# Al3As2P (I-4m2): volume per atom against strain along [100] under uniaxial stress

At which strain along [100] under uniaxial stress does the volume per atom of Al3As2P (I-4m2) come to 22.22 Å³? The answer is found by calculations with PBE+D3(BJ) in CP2K. A deviation of up to 0.01 Å³ is accepted. Calculations are restricted to the settings 0, +0.75, +1.5 and +2.25 %.

The starting setting is +1.5 %. The calculated value there is 22.15 Å³. The current value is too low. It is known that stretching a crystal usually gives it more volume. The search therefore moves to +2.25 %, which gives 22.22 Å³. This value lies within the tolerance. The search is complete after two runs.